The task is to find the strain along [001] under uniaxial stress that brings the density of MoB (I4_1/amd) to 8.741 g/cm³, within 0.010 g/cm³. Calculations with HSE06 in the unnamed code answer it. We restrict the search to -4.5, -3, -1.5 and 0 %, since the setup allows runs at these settings only.

Our first run uses -3 % and returns 8.871 g/cm³.

The last run leaves the value too high. It is known that stretching a crystal usually lowers its density. Accordingly, the next run takes 0 %, giving 8.743 g/cm³.

This lies within the tolerance, and the search closes after two runs.